Calculations with PBEsol in GPAW are used to find at which pressure the lattice parameter c of SrCaTiSnO6 (Pmmm) comes to 5.5983 Å, within 0.0050 Å. Runs could be performed at 0, 2.5, 5, 7.5 and 10 GPa and at no other settings.

At 10 GPa, the first run yields 5.5033 Å. The value so far was too low. Since pressure usually shortens the lattice parameters, the next run moved to 7.5 GPa, which gave 5.5244 Å. Drawing a straight line through the last two results puts the target near −1.3 GPa, so the next run is at 0 GPa, the closest setting available. It gives 5.5955 Å. That result is within the tolerance, and no further runs were needed.

For reference, the following table gathers every run described above in the sequence in which it was made.

```
pressure (GPa),c (Å)
10,5.5033
7.5,5.5244
0,5.5955
```